This study seeks the biaxial strain in its plane that brings the maximum zone-centre phonon frequency without LO shift of PtSn2Se2S4 (single layer) to 320.5 cm⁻¹, within 0.7 cm⁻¹, by means of PET-MAD-S 1.6 calculations with UPET. In the present work, only the settings -1.6, -0.8, 0, +0.8 and +1.6 % were accessible to calculation.

We begin at 0 %, which gives 316.8 cm⁻¹.

The value lies below the target. To establish the direction of change, a second run at −0.8 % is made, giving 320.4 cm⁻¹. The value thus meets the target of 320.5 cm⁻¹ within the stated tolerance, and the search ends here after two runs.